## A target longitudinal speed of sound among crystals that contain rhodium

The question: which of 14 crystals that contain rhodium has a longitudinal speed of sound of 6.10 km/s, within 0.07 km/s? The longitudinal speed of sound is calculated with MACE-MPA-0 in MACE 0.3.16, one candidate at a time. The candidates and their known mean atomic mass:

| candidate | structure | mean atomic mass (u) |
|---|---|---|
| Hf3Rh3Si2Ge | P-6 | 108.11 |
| TaNb3Rh12 | Im-3m | 105.91 |
| LiRhO2 | R-3m | 35.46 |
| AlRhRu | P3m1 | 76.99 |
| CoRh | P3m1 | 80.92 |
| Cu3AgRh2 | Pm | 84.05 |
| Y2ZnRh | P4/mmm | 86.53 |
| AlCuRh | P3m1 | 64.48 |
| Hf2Al3Rh | R-3m | 90.14 |
| CuRh | Pmma | 83.23 |
| Cu2PtRh | P3m1 | 106.27 |
| RhIrSb2Se2 | P2_1 | 116.10 |
| Al4NiRhMo2 | R-3m | 57.68 |
| Al2NiRh | P4/mmm | 53.89 |

We know something from earlier results. In crystals that contain rhodium, the longitudinal speed of sound is mostly lower when the mean atomic mass is higher. The search uses this. Starting with RhIrSb2Se2, we obtain 4.83 km/s. The last result is too low. So the next candidate has a lower mean atomic mass: AlRhRu, at 76.99 u. It gives 6.37 km/s. The linear estimate from the last two results is a mean atomic mass of about 83.85 u. Among the remaining candidates, Cu3AgRh2 is nearest, with 84.05 u. The result is 4.69 km/s. Linear estimate from the last two results: mean atomic mass about 78.12 u. Closest remaining candidate CoRh (80.92 u) gives 6.13 km/s. That crystal meets the target of 6.10 km/s. The search ends after four runs.